Calculations with PET-OMAD-S in UPET 0.3.1 are used to find the pressure at which the minimum optical phonon frequency of ZrInCu2 (Heusler) is 131 cm⁻¹, within 1 cm⁻¹. Runs can be performed at 0, 2, 4, 6 and 8 GPa and at no other settings.

At 6 GPa, the first calculation yields 146 cm⁻¹. As the result is too high and its dependence on the setting is not yet known, a second run follows at 2 GPa, which yields 136 cm⁻¹. A linear estimate from the last two runs gives about 0.0 GPa. Since 0 GPa is the nearest available setting, it is used next, yielding 131 cm⁻¹. The result is within the tolerance, so the search is complete after three runs.